Target: a lattice parameter c of 2.69 Å for Si (I4_1/amd), within 0.01 Å. Setting varied: share of Si replaced by In. Each run is calculated with PBEsol in VASP. The set of permitted settings is limited to 0, 2.08, 3.12 and 6.25 %.

Starting at 0 %, the run returns 2.64 Å. Only settings on one side of the first run remain, since that run sat at the end of the range and fell below the target. Running 3.12 % gives 2.69 Å. With this result inside the tolerance, the workflow finishes after two runs.